Calculations with PBEsol in Quantum ESPRESSO 7.5 are used to find the pressure at which the lattice parameter c of NbSi3Ge2C2 (Amm2) comes to 10.97 Å, within 0.01 Å. The available runs cover 0, 2.5, 5 and 10 GPa and nothing in between.

A first run at 2.5 GPa returns 11.03 Å.
It is known that pressure usually shortens the lattice parameters. With the current value too high, the search moves to 5 GPa and obtains 10.97 Å.
This result falls inside the tolerance, and the search stops here.